The question is which of 12 crystals that contain yttrium has a degree of spin polarisation near the Fermi level of 100 %, within 4 %. I calculated the degree of spin polarisation near the Fermi level one candidate at a time with PBE in VASP. From earlier calculations I already had the mean nearest-neighbour distance of each candidate:

| candidate | mean nearest-neighbour distance (Å) |
|---|---|
| YTiAl2O6 (P-3m1) | 1.9353 |
| YScTi2O6 (P3m1) | 2.1519 |
| YHfFe2Co2 (Imm2) | 2.6017 |
| YCo2Pb2 (I4/mmm) | 2.7214 |
| YCoO3 (cubic perovskite) | 2.0216 |
| Y2VCrO6 (P4/mmm) | 2.0604 |
| GdYP2 (R-3m) | 2.8464 |
| Y2AlCo2As (P4mm) | 2.5890 |
| NdY (R-3m) | 3.6139 |
| Y2AlFeO6 (Fm-3m) | 2.0075 |
| CsYMn2O6 (P-6m2) | 2.0917 |
| SrYCuAgO5 (P4mm) | 2.1437 |

Earlier results for crystals that contain yttrium suggest that the degree of spin polarisation near the Fermi level is mostly lower when the mean nearest-neighbour distance is larger. That guided my choice.

I started with YCoO3, which gives 72 %.

That is too low. The next candidate has a smaller mean nearest-neighbour distance. It is YTiAl2O6, at 1.9353 Å, and it gives 100 %.

This is the one, and the search ends here.